We searched for the biaxial strain in the (10-10) plane at which the mean nearest-neighbour distance of ZnS (P6_3mc) equals 2.2998 Å to within 0.0020 Å. All runs used PBEsol as implemented in SIESTA. Calculations are available only at -3.6, -2.4, -1.2 and 0 %.

The initial run at −2.4 % resulted in 2.3120 Å. So far the result is too high. It is known that stretching a crystal usually moves its atoms apart. The search therefore moves to −3.6 %. There the value is 2.3010 Å. This lies within the tolerance of the target value. No further runs are needed.